### Screening crystals of space group R3m for effective electron mass

Exercise: which of 9 crystals of space group R3m has an effective electron mass of 0.44 mₑ, within 0.03 mₑ? The effective electron mass is calculated one candidate at a time with r2SCAN in the unnamed code.

The table lists the minimum direct gap of every candidate, taken from earlier calculations.

```json
[
  {"candidate": "Ga4In3P7", "minimum direct gap (eV)": 1.203},
  {"candidate": "ZnInAsTe", "minimum direct gap (eV)": 0.615},
  {"candidate": "Si3SnO8", "minimum direct gap (eV)": 3.922},
  {"candidate": "Na3SbSeS3", "minimum direct gap (eV)": 2.153},
  {"candidate": "MgZnSe2", "minimum direct gap (eV)": 2.232},
  {"candidate": "Cd2Pb2TeS3", "minimum direct gap (eV)": 1.104},
  {"candidate": "Mg2Zn5Te6S", "minimum direct gap (eV)": 1.178},
  {"candidate": "Zn5Te3S2", "minimum direct gap (eV)": 0.789},
  {"candidate": "ScZnAlO4", "minimum direct gap (eV)": 3.831}
]
```

Among crystals of space group R3m, a larger minimum direct gap mostly goes with a larger effective electron mass, according to earlier results. The search uses this rule.

Start with MgZnSe2. The result is 0.16 mₑ.

This is too low, so a crystal with a larger minimum direct gap is tried next: ScZnAlO4, whose minimum direct gap is 3.831 eV. It gives 0.43 mₑ.

The result meets the target of 0.44 mₑ, so this is the crystal that was looked for.